Screening of crystals that contain hafnium for a set density

The aim is to find, among 8 crystals that contain hafnium, one with a density of 10.613 g/cm³, within 0.200 g/cm³. Candidates are calculated one at a time with PBE in Quantum ESPRESSO.

Known values of mean atomic mass for all candidates are as follows.

| candidate | mean atomic mass (u) |
|---|---|
| Zr2HfN3 (P2/m) | 67 |
| ZrHf3N4 (Pm-3m) | 85 |
| HfAu2 (I4/mmm) | 191 |
| Rb2HfCl6 (Fm-3m) | 62 |
| Hf3TiO8 (Amm2) | 59 |
| Hf3SnO8 (Amm2) | 65 |
| ZrHfTi2N4 (R-3m) | 53 |
| HfIrMo2O8 (C2/m) | 58 |

In earlier results for crystals that contain hafnium, crystals with a higher mean atomic mass mostly show a higher density, and the candidates are chosen accordingly. The first candidate is ZrHfTi2N4, with a density of 8.101 g/cm³. Too low. Next comes ZrHf3N4, whose mean atomic mass is higher at 85 u, and it gives 11.971 g/cm³. Using a straight line through the last two results, the target mean atomic mass is about 74 u. Among the remaining candidates Zr2HfN3 is closest, at 67 u, and yields 9.303 g/cm³. Across three runs, the search did not find the wanted crystal. Going by the results and the guiding rule, its mean atomic mass ought to be between 67 u and 85 u. None of the untried candidates is in that range. The closest result came from Zr2HfN3, at 9.303 g/cm³.